The biaxial strain in the (0001) plane at which the volume per atom of Si2GeSn (R3m) comes to 24.172 Å³, within 0.060 Å³, is sought. Calculations were performed with GFN1-xTB in tblite. No settings other than -3.6, -2.4, -1.2 and 0 % were considered in the calculations.

At -3.6 %, the first run yields 23.470 Å³. The next run used -2.4 %, which gave 23.815 Å³. This setting was chosen on the side indicated by physics, since stretching a crystal usually gives it more volume and the preceding value was too low.

By a linear estimate from the last two runs, the target lies at about -1.2 %. The run is made at the nearest available setting, -1.2 %, and gives 24.185 Å³. This value lies within the tolerance, so the search was concluded after three runs.